Our aim is a minimum direct gap of 8.47 eV for KMgF3 (cubic perovskite), within 0.02 eV. The setting to vary is the biaxial strain in the (001) plane, and each run is an r2SCAN calculation in Quantum ESPRESSO. Before these calculations, all structures had been relaxed with PBEsol. Runs can be done at 0, +1, +2 and +3 %, but not at any setting in between or beyond.

The first run, at 0 %, gives 8.58 eV. Starting at one end of the range gave a value above what we want. From here the search can only go one way, so we try +2 %. The result is 8.35 eV.

From a straight line through the two latest results, the target should be reached at about +1.0 %. Running at +1 %, the nearest option, gives 8.46 eV. That meets the target of 8.47 eV. The search is complete after three runs.